Density of NiPdGe (P4/nmm) as a function of biaxial strain in the (001) plane

Calculations with PBEsol in VASP were run to find the biaxial strain in the (001) plane that brings the density of NiPdGe (P4/nmm) to 9.891 g/cm³, within 0.020 g/cm³. For this search, the permitted settings are -1.5, 0, +1.5 and +3 % and no others.

The search begins at +1.5 %, which gives 9.739 g/cm³. It is known that stretching a crystal usually lowers its density. As the current value is too low, the next setting is -1.5 %, and it gives 10.066 g/cm³.

Drawing a straight line through the last two results puts the target near +0.1 %, so the next run is at 0 %. It gives 9.903 g/cm³. That is close enough to 9.891 g/cm³, so the search stops after three runs.